### Finding the biaxial strain in the (111) plane that gives HgSe (zinc blende) the wanted in-plane stress

We look for the biaxial strain in the (111) plane that gives HgSe (zinc blende) an in-plane stress of 2.1 GPa, within 0.2 GPa, using PBEsol calculations in CP2K 2026.2. You may choose from -2.4, -1.2, +1.2 and +2.4 %, and no other settings are possible.

A first calculation at −2.4 % yields −2.0 GPa. So far the result is too low, and it is known that more stretching needs more tensile stress. The search therefore continues with +1.2 % and obtains 1.0 GPa. From a linear estimate based on the last two runs, the target lies near +2.5 %. The closest setting we can use is +2.4 %, giving 2.0 GPa. This result lies within the tolerance, and the search ends here.